At which biaxial strain in the (010) plane does CoPt3Ge4 (Pm) reach a volume per atom of 16.07 Å³, within 0.02 Å³? We answer that by running PBE calculations in VASP 6.6.1. We can only run it at -1.6, -0.8, 0, +0.8 and +1.6 %, so those are the settings to pick from.

The first run, at 0 %, gives 15.90 Å³.

So far the result is too low. The physics helps here: stretching a crystal usually gives it more volume. Following that, we pick +1.6 %, which comes out at 16.08 Å³.

This is close enough to 16.07 Å³, within the tolerance, so the search is done after two runs.